**Finding the biaxial strain in the (100) plane at which HfTi3N4 (C2/m) reaches a target mean nearest-neighbour distance**

The task is to bring the mean nearest-neighbour distance of HfTi3N4 (C2/m) to 2.089 Å, within 0.002 Å, by changing the biaxial strain in the (100) plane. Each run is a PBEsol calculation in VASP 6.6.1. The choice is limited to -2.4, -1.2, 0, +1.2 and +2.4 %. A run at a setting in between is not possible.

The first setting is 0 %. It gives 2.098 Å.

The last run gives a value that is too high. The next setting follows from the fact that stretching a crystal usually moves its atoms apart. It is -1.2 %, and it gives 2.089 Å. This is close enough to 2.089 Å. The search ends after two runs.